This section describes a search for the pressure that brings the density of ZnCdO2 (I4_1/amd) to 8.050 g/cm³, within a tolerance of 0.020 g/cm³. All runs used PET-MAD-S 1.6 in UPET. Only the settings 0, 2.5, 5 and 10 GPa are accessible in these calculations.

At 0 GPa, the first calculation yields 7.606 g/cm³. At this point the value is too low. It is known that pressure raises the density. Following this, we chose 5 GPa, which gives 7.845 g/cm³. Fitting a straight line to the last two points gives an estimate of about 9.3 GPa. The next run is at the nearest available setting, 10 GPa, and gives 8.056 g/cm³. This value is close enough to the target of 8.050 g/cm³, and no further runs are needed.